## Searching among crystals that contain antimony for a chosen minimum direct gap

We go through 9 crystals that contain antimony one at a time, computing the minimum direct gap with HSE06@PBE in GPAW 26.7.0, until one lands within 0.04 eV of 0.55 eV. The structures come from an earlier relaxation with PBE+D3(BJ), a different method from the one used here. For guidance we list the known mean atomic mass of each candidate:

| candidate | structure | mean atomic mass (u) |
|---|---|---|
| BiSbTe2Se | P2_1/m | 133 |
| AlB5Sb3N3 | C2 | 41 |
| Si3Sb2O9 | P6_3/m | 34 |
| InBi2SbS6 | Cm | 85 |
| Sb2Te2S | R3m | 106 |
| GaB5Sb3N3 | C2 | 44 |
| GeSbSe | Pnna | 91 |
| InSbSe3 | R3m | 95 |
| Bi5SbTe9 | Cm | 154 |

Within crystals that contain antimony, earlier results show that a higher mean atomic mass mostly means a smaller minimum direct gap. The search relies on this rule for these crystals only.

Starting candidate Si3Sb2O9. Result: 5.66 eV. Above target, so a higher mean atomic mass is next: Bi5SbTe9 (154 u) gives 0.49 eV. Below target, so a lower mean atomic mass is next: BiSbTe2Se (133 u) gives 0.60 eV. The search stops here after three runs. The results so far and the search rule put the wanted mean atomic mass between 133 u and 154 u, but none of the untried candidates falls in that range. The closest result is 0.60 eV for BiSbTe2Se.